## Finding a crystal with a given minimum direct gap among crystals that contain magnesium

Task: find which of 16 crystals that contain magnesium had a minimum direct gap of 6.276 eV, within 0.200 eV. The minimum direct gap was calculated with PW91 in FLEUR, one candidate at a time. Structures used here came from an earlier relaxation with PBE. Candidates, with their mean atomic mass already known:

```
candidate           mean atomic mass (u)
Mg6ZnCdSe8 (C2/m)                     60
Mg3Cd5Te8 (Amm2)                     103
MgCdTe2 (R3m)                         98
MgZnO2 (P3m1)                         30
Mg3Cd5Te8 (Pm)                       103
MgSb2O6 (P4_2/mnm)                    40
Mg2SiGeO6 (R3)                        25
Mg2Cd2TeSe3 (Cm)                      80
MgZn2O3 (P3m1)                        34
MgPbTeSe (R3m)                       110
MgZn3O4 (Amm2)                        36
MgTiO3 (I4/mcm)                       24
MgHfO3 (I4/mcm)                       50
CaMgF4 (P4/mmm)                       23
MgF2 (rutile)                         21
Ca2Mg4Bi3Sb (Cm)                      93
```

Previous results for crystals that contain magnesium had shown that the minimum direct gap was mostly smaller where the mean atomic mass was higher. This was used to pick candidates.

The first crystal calculated was MgHfO3, with a result of 2.079 eV. To bring the value up toward the target, a lower mean atomic mass was tried: MgF2, at 21 u, which gave 6.858 eV. Linear estimate from the last two results: target at a mean atomic mass of about 25 u. Closest remaining candidate was Mg2SiGeO6 (25 u). Result: 4.562 eV. The last result was below the target. Next was CaMgF4, chosen for its lower mean atomic mass of 23 u, and it gave 6.306 eV. That matched the target of 6.276 eV within the tolerance, and the search among crystals stopped here.